# Finding the share of O replaced by Te that gives Li2O (antifluorite) a wanted volume per atom

For Li2O (antifluorite), we look for the share of O replaced by Te that brings the volume per atom to 7.9 Å³, within 0.7 Å³. Each setting is calculated with PBEsol, using VASP. Only the following settings can be run: 0, 25, 75 and 100 %.

Starting at 100 %, the value comes out as 22.3 Å³. Next run: 25 %, which gives 11.4 Å³. It was chosen because the first run used a setting at one end of the range and gave too high a value, so all remaining candidates lie on one side. A straight line through the last two runs reaches the target at about 1 %. The nearest available setting is 0 %, which gives 8.0 Å³. Since this lies within the tolerance, the setting is accepted and the search ends.